Calculations with SevenNet-l3i5 in SevenNet are run on one candidate at a time to find which of 10 crystals that contain bismuth has an elastic constant C12 of 26.8 GPa, within 3.0 GPa.

The following table lists the candidates together with their formation energy, which earlier calculations had already provided.

```
candidate	structure	formation energy (eV/atom)
Lu2BiN	P4/nmm	-1.3013
Li3Bi2PS6	P-3m1	-0.5829
LaTi2BiO6	P4/mmm	-2.6094
TlBiSeS	P4/mmm	-0.2430
KNb2BiO6	P4/mmm	-2.0266
AlIn3Bi4	P-43m	0.0326
Na2LiBiO4	P-6m2	-1.1082
AgBiTeO	P4/nmm	-0.5925
CdBiO3	R3	-1.0215
CsBiF4	R-3m	-2.6137
```

Earlier results for crystals that contain bismuth show that those with a higher formation energy mostly have a lower elastic constant C12, and this guided the choice of candidates.

The search begins with Li3Bi2PS6, and the calculation gives 40.3 GPa. Being above the target, this calls for a higher formation energy. The next candidate is therefore TlBiSeS, whose formation energy of -0.2430 eV/atom leads to 51.7 GPa. Contrary to the rule of thumb, TlBiSeS took the value further from the target. The formation energy evidently does not decide the outcome by itself, and the search goes on. Being above the target, this calls for a higher formation energy. The next candidate is therefore AlIn3Bi4, whose formation energy of 0.0326 eV/atom leads to 28.7 GPa. With this the search ended, since this crystal meets the target of 26.8 GPa, after three runs in total.